A value of the share of O replaced by S is looked for at which the lattice parameter c of Ba3Sr3Pb2O2 (P-4m2) lies within 0.060 Å of 11.164 Å. The calculations are done in VASP with PBE. The choice of settings is limited, since a run can be set up only at 0, 25, 50, 75 and 100 %.

At 50 %, the first run gives 11.280 Å. The result is too high, but with only one run it is not known which way the setting should be changed. A second run is therefore made at 25 %, and 10.991 Å is obtained. No available setting gives a result within the tolerance. The target, 11.164 Å, falls between the results of 25 % and 50 %, which are adjacent settings. Of these, 50 % comes closest, with 11.280 Å. If a straight line is drawn between the two results, it meets the target at roughly 40 %.